Which of 12 single layers has an ionisation energy of 5.878 eV, to within 0.090 eV? To answer this, the ionisation energy is calculated for one candidate at a time, with PBE+D3(BJ) in PySCF. Before these calculations, the structures were relaxed with PBEsol. The following table shows the band gap of the candidates, as found in earlier calculations.

```
candidate  band gap (eV)
GeSnS4              1.04
GeSnSe4             0.29
CdI2                2.61
SbAsTeSe2           0.50
AlBP2               1.69
AlBAs2              1.41
AlBSb2              0.66
CdCl2               4.10
BiSbTeSe2           0.89
GeSnSe3S            0.31
CdBr2               3.53
AsI3                2.27
```

Among single layers, a larger band gap has mostly gone together with a higher ionisation energy in earlier results, and this is used to choose among the candidates.

The first candidate is CdI2, whose ionisation energy comes out as 6.297 eV. As the result lies above the target, the next choice is AsI3, with a smaller band gap of 2.27 eV. It gives 6.197 eV. From the last two results, a straight line suggests a band gap of about 1.19 eV. The remaining candidate closest to this is GeSnS4 (1.04 eV), giving 6.749 eV. Here the rule of thumb fails, as GeSnS4 is further from the target. Since band gap is not all that counts, we proceed with the search. As the result lies above the target, the next choice is GeSnSe4, with a smaller band gap of 0.29 eV. It gives 5.859 eV. Since this agrees with 5.878 eV, the crystal sought has been found, after four runs.